Which of these 11 crystals that contain gallium has a formation energy of -0.474 eV/atom, within 0.050 eV/atom? The formation energy is calculated with PBEsol in Quantum ESPRESSO, one candidate at a time.

From earlier calculations, the candidates have the following values of volume per atom:

```
candidate   structure  volume per atom (Å³)
ScGaB2N4           Cm                   9.0
GaTlTe2          R-3m                  27.9
Al2GaInSe6         P1                  25.5
GaAlP2            R3m                  20.3
AlGa3SbPN2         Cm                  17.2
AlGaIn2Se6      P-6m2                  24.3
GaInCu2S4         I-4                  19.4
YSc2GaN4        I-4m2                  11.7
ScGaBi2O6         R-3                  12.6
YSc2Ga3N6        C2/m                  11.2
GaAuRu2        P4/mmm                  14.3
```

The choice is guided by earlier results for crystals that contain gallium, where the formation energy is mostly higher when the volume per atom is larger. First up is YSc2GaN4. Its formation energy comes out at -1.430 eV/atom. The result is below the target, so the next candidate should have a larger volume per atom. GaAlP2, with 20.3 Å³, comes out at -0.490 eV/atom. That fits, so the search stops with this crystal.